# Finding the pressure that gives TiGeO3 (Amm2) the wanted volume per atom

The question was at which pressure the volume per atom of TiGeO3 (Amm2) comes to 12.10 Å³, within 0.08 Å³. I answered it by calculations with PBE in VASP 6.6.1. Runs are possible only at the following settings: 0, 4, 8 and 16 GPa.

The starting point was 0 GPa, where the result was 12.65 Å³. It is known that pressure lowers the volume per atom. As the value was too high, the next run used 8 GPa, and the result was 11.71 Å³.

Drawing a straight line through the last two results, one arrives at about 4.7 GPa. The closest setting available is 4 GPa, and it gave 12.10 Å³. As this is within the tolerance, no further runs were needed. The search took three runs in total.